This page records a search for the strain along [110] under uniaxial stress that gives BaHfZn2 (P4/mmm) a transverse strain of -0.33 %, within 0.03 %. All runs were made with PBEsol in VASP 6.6.1. No settings other than -2, -1, +1 and +2 % are accessible for the runs.

A first run at +1 % gives -0.17 %. It is known that a crystal that is stretched in one direction usually shrinks across it. With the current value too high, the search was therefore moved to +2 %, which gave -0.32 %. Since the tolerance is satisfied, the search stops at this point, after two runs.